### The band gap of H4C9N2O (C2/m) as a function of pressure

We want to find the pressure at which H4C9N2O (C2/m) has a band gap of 1.21 eV, to within 0.01 eV. The calculations use optB86b-vdW in VASP. The geometries come from an earlier relaxation with r2SCAN+D3(BJ). Only the settings 0, 1, 2 and 4 GPa can actually be computed here.

The first run, at 0 GPa, gives 1.39 eV. We started at the edge of the range and landed too high. From here the search can only go one way, so we try 1 GPa. This gives 1.29 eV. From a linear estimate, the target should lie near 1.8 GPa. The closest setting available is 2 GPa, giving 1.22 eV. This lands close enough to 1.21 eV, and we stop.